Which of 13 crystals of two elements has a minimum direct gap of 3.017 eV, to within 0.200 eV? To answer this, the minimum direct gap is calculated for one candidate at a time, with PBE+D3(BJ) in CP2K. The crystal structures had been relaxed beforehand with another method, PBE.

The mean atomic mass of each candidate is known already. The values are these:

| candidate | mean atomic mass (u) |
|---|---|
| ZnS (R3m) | 48.72 |
| Al2O3 (R3m) | 20.39 |
| AlCl3 (Cmcm) | 33.33 |
| SnO2 (P6_222) | 50.24 |
| AlSb (wurtzite) | 74.37 |
| GaN (zinc blende) | 41.87 |
| AlH3 (Cmcm) | 7.50 |
| SiC (P3m1) | 20.05 |
| SiO2 (rutile) | 20.03 |
| CO2 (P6_222) | 14.67 |
| InP (zinc blende) | 72.90 |
| Li3Bi (P6_3/mmc) | 57.45 |
| Li3As (P6_3/mmc) | 23.94 |

Within crystals of two elements, earlier calculations suggest that a higher mean atomic mass usually comes with a smaller minimum direct gap. That tendency guides which candidate is tried next. The first candidate is SnO2, whose minimum direct gap comes out as 1.787 eV. As the result lies below the target, the next choice is AlCl3, with a lower mean atomic mass of 33.33 u. It gives 2.977 eV. Since this agrees with 3.017 eV, the crystal sought has been found, after two runs.